## La3Y3TaNbO14 (P1): the biaxial strain in the (001) plane that gives a chosen minimum direct gap

The minimum direct gap of La3Y3TaNbO14 (P1) is to be brought to 3.621 eV, within 0.010 eV, by choosing the biaxial strain in the (001) plane. The calculations use VASP with SCAN. The geometries come from an earlier relaxation with PBEsol. Calculations can be done at -1.6, -0.8, 0, +0.8 and +1.6 % and at no other setting.

A first calculation at 0 % yields 3.727 eV. The result exceeds the target, and a single run gives no direction. A second run at +0.8 % yields 3.791 eV. A straight line through the two latest results crosses the target near -1.32 %. The closest available setting is -1.6 %, and it yields 3.625 eV. With this value the target of 3.621 eV is met, and no further run is needed.